At which biaxial strain in the (001) plane does the mean nearest-neighbour distance of Ga3In5Se5S3 (Pm) reach 2.5236 Å, within 0.0010 Å? I answer this question with PBE+D3(BJ) calculations in VASP. I can only run the calculation at the following settings: 0, +1, +2 and +3 %.

A run at 0 % comes first, and it yields 2.5062 Å.

My result is too low at this point. Since stretching a crystal usually moves its atoms apart, the next setting should be +1 %. It gives 2.5154 Å.

The linear estimate from the last two runs puts the target at about +1.9 %. The nearest setting I can use is +2 %, and there I get 2.5241 Å.

That is close enough to the target of 2.5236 Å, and I stop after three runs.